Using Elk with PBEsol, candidates from 10 crystals that contain sulfur are calculated one by one until the band gap matches 0.607 eV within 0.060 eV. Structures were not relaxed with the method used here but earlier, with HSE06.

For every candidate, the mean atomic mass is already available:

```
candidate	structure	mean atomic mass (u)
Cd2SeS	P3m1	84.0
CuBSeS	I2_12_12_1	46.3
CsRbS	P4/nmm	83.5
MgCdS2	P3m1	50.2
MgZnS2	P3m1	38.5
Ga2SiS	I-42d	49.9
AlAgS2	P3m1	49.7
CdS	wurtzite	72.2
MgHgS2	P3m1	72.3
RbLiS	P4/nmm	41.5
```

To pick the next candidate, we use a trend seen in earlier results for crystals that contain sulfur: a higher mean atomic mass mostly comes with a smaller band gap.

First, MgCdS2 is calculated, giving 1.839 eV. With the value above the target, CsRbS is chosen for its higher mean atomic mass of 83.5 u. It yields 1.810 eV. That is too high, so the next candidate should have a higher mean atomic mass: Cd2SeS, with 84.0 u. It gives 0.608 eV. Here the search ends, since this is the crystal we wanted.